**Finding a crystal with a required band gap among crystals that contain antimony**

This section shows how to search a set of 9 crystals that contain antimony for a band gap of 0.652 eV, within 0.030 eV. The band gap of each candidate is calculated in turn with G0W0@PBE in VASP. These calculations start from crystal structures that had been relaxed with r2SCAN.

The table below gives the mean atomic mass of each candidate, which is known in advance.

| candidate | mean atomic mass (u) |
|---|---|
| Al2SbAs (P3m1) | 63 |
| ScSbO3 (R-3) | 43 |
| InAlSb2 (R3m) | 96 |
| InAlSb2 (P3m1) | 96 |
| Al4SbAs3 (Pmm2) | 57 |
| Ga3Sb2P (Imm2) | 81 |
| Li3Sb (I4/mmm) | 36 |
| Na3Sb (P6_3/mmc) | 48 |
| AlInSbAs (Pmm2) | 85 |

Among crystals that contain antimony, a higher mean atomic mass has mostly gone together with a smaller band gap in earlier results. This helps us decide which candidate to try next.

To begin with, we calculate Al2SbAs and find a band gap of 1.257 eV. Because this is too high, the next run is for Ga3Sb2P, a crystal with a higher mean atomic mass (81 u). It yields 0.794 eV. From a straight line through the last two results we estimate a mean atomic mass of about 87 u. The best match among the remaining crystals is AlInSbAs (85 u), for which we find 0.672 eV. This is the crystal we were looking for, and the search ends here after three runs.